# Search for the biaxial strain in the (001) plane that gives AlGaCu2O4 (Imm2) a target volume per atom

For AlGaCu2O4 (Imm2), the biaxial strain in the (001) plane is varied until the volume per atom equals 10.87 Å³ within 0.01 Å³. All runs use PET-OMat-S in UPET 0.3.1. Calculations are possible at -1, -0.5, 0, +0.5 and +1 % and at no other setting.

A first run at −0.5 % gives 10.73 Å³. So far the result is too low. It is known that stretching a crystal usually gives it more volume. The next setting was therefore +0.5 %, which gave 10.87 Å³. With this, the target of 10.87 Å³ is matched within the tolerance. The search ends here.